A target electron affinity among films with (100) faces that contain arsenic

I searched 13 films with (100) faces that contain arsenic for an electron affinity of 3.86 eV, allowing 0.05 eV either way, calculating one candidate at a time with PBEsol in Quantum ESPRESSO. The table below lists the band gap of each candidate, taken from earlier calculations.

```
candidate	crystal structure	film	band gap (eV)
GaIn2AsP2(100)	Imm2	8.2 Å	1.111
Al2Ga2InAs5(100)	I-4m2	4.1 Å	1.341
Al2AsP(100)	Pmn2_1	3.9 Å	2.011
In5SbAs4(100)	I-4m2	8.8 Å	0.668
AlGa4AsP4(100)	Imm2	5.8 Å	0.246
In3As2P(100)	Imm2	4.3 Å	1.575
Al3As2P(100)	I-4m2	6.0 Å	0.237
Al3Ga2As3P2(100)	Imm2	7.9 Å	0.997
Al3GaInAs5(100)	Imm2	4.1 Å	1.464
Al4InAs2P3(100)	Imm2	8.0 Å	1.070
Ga2AsP(100)	P-4m2	9.8 Å	0.702
Ga3Sb2As(100)	I-4m2	8.4 Å	0.420
Zr4As4C(100)	I4/mmm	4.6 Å	0.570
```

The choice of candidates follows earlier results for films with (100) faces that contain arsenic: there, those whose band gap is larger mostly have an electron affinity that is smaller. For the first candidate, Ga2AsP(100), I obtained 4.35 eV. Since the result was too high, the next candidate needed a larger band gap. I chose GaIn2AsP2(100), with 1.111 eV, and got 3.98 eV. The last two results place the target at a band gap of about 1.244 eV on a straight line. Nearest among the remaining crystals is Al2Ga2InAs5(100) (1.341 eV), which gave 3.84 eV. With this result within the tolerance, the search is over after three runs, and this is the crystal I was after.